# How the biaxial strain in the (001) plane changes the mean nearest-neighbour distance of KLaTi2O6 (I-42m)

Which biaxial strain in the (001) plane gives KLaTi2O6 (I-42m) a mean nearest-neighbour distance of 2.097 Å? We accept any result within 0.003 Å. To find out, we run PET-OMat-S calculations in UPET. Keep in mind that only a few settings are available. They are -1.5, 0, +1.5 and +3 %.

The first run is at 0 %. It gives 2.104 Å. The current value is too high. Here the physics helps, since stretching a crystal usually moves its atoms apart. The next setting is therefore -1.5 %. It gives 2.091 Å. Look at -1.5 % and 0 %. No other setting lies between them. The target of 2.097 Å falls between their results. But both results miss the tolerance. So the search ends with -1.5 % as the closest, at 2.091 Å. Drawing a straight line between the two results gives about -0.8 %.